The task is to find, among 9 films that contain indium, one with a band gap of 0.546 eV, within 0.040 eV. Candidates are calculated one by one with PBE in the unnamed code.

For each candidate, the mean nearest-neighbour distance is known from earlier calculations. The table shows these values.

| candidate | crystal structure | film | mean nearest-neighbour distance (Å) |
|---|---|---|---|
| ScInN2(11-20) | R-3m | 8.2 Å | 2.1960 |
| Sc4InN5(110) | I4/mmm | 9.1 Å | 2.2031 |
| In4CuAg(100) | I422 | 10.3 Å | 2.7781 |
| Y3In2N5(11-20) | R-3m | 3.4 Å | 2.1535 |
| In2Au(110) | antifluorite | 11.8 Å | 2.8761 |
| Hf2InC(10-10) | P6_3/mmc | 5.8 Å | 2.4482 |
| Ga5InAs3P3(10-10) | P31m | 6.0 Å | 2.4005 |
| AlGa2In2Sb5(11-20) | R3m | 9.0 Å | 2.7323 |
| LaInCu2O4(010) | C2/m | 7.3 Å | 1.9212 |

For films that contain indium, mean nearest-neighbour distance and band gap mostly move in opposite directions in earlier results. A larger mean nearest-neighbour distance thus points to a smaller band gap. This rule is limited to films that contain indium. The first candidate is In2Au(110). Its band gap comes out at 0.000 eV. The result is below the target, so we pick a crystal with a smaller mean nearest-neighbour distance. This is Hf2InC(10-10), with 2.4482 Å. It yields 0.000 eV. This is too low. The next candidate should have a smaller mean nearest-neighbour distance. Y3In2N5(11-20), at 2.1535 Å, gives 0.611 eV. Drawing a straight line through the last two points gives a mean nearest-neighbour distance near 2.1849 Å. ScInN2(11-20), at 2.1960 Å, is the nearest remaining choice. It yields 0.000 eV. The range from 2.1535 Å to 2.1960 Å is where the wanted mean nearest-neighbour distance should lie. That range follows from the results so far and the rule that guided the search. It contains no untried candidate. The closest result was 0.611 eV, for Y3In2N5(11-20). The search ends here without a match.